### Adjustment of biaxial strain in the (010) plane to meet a mean nearest-neighbour distance specification for WMo3S8 (Pmm2)

To find the biaxial strain in the (010) plane that brings the mean nearest-neighbour distance of WMo3S8 (Pmm2) to 2.4102 Å (within 0.0010 Å), a series of PBE+D3(BJ) calculations was run in VASP 6.6.1. Runs are available only at -1, 0, +1 and +2 %.

The first run, at 0 %, gives 2.4001 Å.
At this stage the value is too low. Given that stretching a crystal usually moves its atoms apart, +1 % is the setting to try. It returns 2.4069 Å.
The last step went the right way but not far enough, so +2 %, further on, is next. It gives 2.4139 Å.
For the neighbouring settings +1 % and +2 %, the results sit on either side of 2.4102 Å, but neither lies within tolerance. The search closes here without a match. Nearest is +1 % at 2.4069 Å, and linear interpolation suggests about +1.5 %.